The task is to find the strain along [110] under uniaxial stress that brings the volume per atom of CdS (zinc blende) to 24.592 Å³, within 0.010 Å³. Each run uses PET-OMAD-S in UPET 0.3.1. Runs are possible at -2, -1, 0, +1 and +2 % only.

The initial setting is 0 %, and the result is 24.742 Å³. So far the result is too high, and stretching a crystal usually gives it more volume. The next run therefore uses -1 % and yields 24.673 Å³. A straight line through the last two runs reaches the target at about -2.2 %. The nearest available setting is -2 %, and it gives 24.597 Å³. This meets the target: -2 % gives 24.597 Å³, after three runs.